I looked for the strain along [0001] under uniaxial stress at which CrSi2 (P6_422) has a band gap of 0.56 eV, within 0.01 eV. The runs used G0W0@PBE in VASP. Before these runs, the structures were relaxed with a different method, r2SCAN. Keep in mind that the settings are limited to -2.4, -1.2, 0, +1.2 and +2.4 %.

At -1.2 %, the result was 0.48 eV. The value was too low. With one point I didn't know the direction, so I tried 0 %. That gave 0.50 eV.

A straight line through the two latest results hits the target near +3.6 %. The nearest setting is +2.4 %, and there the result was 0.56 eV. This lies within the tolerance of the target. The search took three runs.